We seek the biaxial strain in the (001) plane at which W3MoO12 (P4) has a band gap of 1.290 eV, within 0.030 eV. The answer comes from PW91+U calculations in VASP. These calculations start from structures relaxed beforehand with PBE. Only the settings -3, -2, -1 and 0 % are available for runs.

At -1 %, the first run yields 0.963 eV. This value is too low. With only one run, the direction is open. A second run at 0 % gives 0.688 eV. A linear estimate from the last two runs points to about -2.2 %. We run the closest setting, -2 %, and get 1.215 eV. The direction was right, the step too short. A run at -3 % goes further and gives 1.309 eV. This matches the target within the tolerance, so the search ends after four runs.